Among 11 crystals that contain selenium, we look for an electronic permittivity of 6.125, within 0.200, and run r2SCAN in the unnamed plane-wave code on one candidate at a time. Earlier calculations give the band gap of each candidate, as the table lists.

```
candidate              band gap (eV)
Ge2Se3S (C2)                   2.118
GeSnSeS3 (P1)                  2.335
AlSe (Pnnm)                    1.901
BeCu2SiSeS3 (Cm)               1.588
LiGaSe2 (I-42d)                2.703
MgCu2SiSe3S (Cm)               1.462
Li2YSbTeSe3 (Pm)               1.257
Al2GeSe (I-42d)                1.549
Zn4Te3Se (Pm)                  1.332
CsNaSe (half-Heusler)          1.968
MgCdSeS (Pmm2)                 2.170
```

Earlier results for crystals that contain selenium show that those with a larger band gap mostly have a lower electronic permittivity. This guides the choice of candidates.

The search starts with MgCu2SiSe3S and yields 6.887.

The result exceeds the target. We therefore pick BeCu2SiSeS3, whose band gap is larger at 1.588 eV, and obtain 6.882.

Since the value lies above the target, we choose a larger band gap and calculate AlSe (1.901 eV), which gives 6.021.

With this result the search finds its crystal and stops after three runs.